# Searching crystals of space group Fmm2 that contain phosphorus for a given bulk modulus

We search 8 crystals of space group Fmm2 that contain phosphorus for a bulk modulus of 62.5 GPa, within 3.0 GPa, calculating one candidate after another with PET-OMAD-S in UPET 0.3.1.

Earlier calculations give the formation energy of each candidate. The table below lists them.

| candidate | formation energy (eV/atom) |
|---|---|
| Li3PSe2S2 | -0.844 |
| Ca4Li4SbAs2P | -0.891 |
| Zn4Cd2Hg2P4Br3Cl | -0.387 |
| Na3As2PI2 | -0.469 |
| Cu5PdAs2P2 | 0.060 |
| In8AsP7 | -0.202 |
| CuPd5As2P2 | -0.214 |
| Zn4Cd2Hg2P4BrCl3 | -0.408 |

Among crystals of space group Fmm2 that contain phosphorus, a higher formation energy has mostly gone with a higher bulk modulus in earlier results. That guides which candidate we try. For Na3As2PI2, the first candidate, the bulk modulus is 10.7 GPa. The result falls short, so we pick Cu5PdAs2P2, whose formation energy is higher at 0.060 eV/atom. We get 96.0 GPa. A straight line through the last two results puts the target at a formation energy of about -0.148 eV/atom. The nearest remaining candidate is In8AsP7, at -0.202 eV/atom, and it gives 63.4 GPa. So this crystal is the one we were looking for.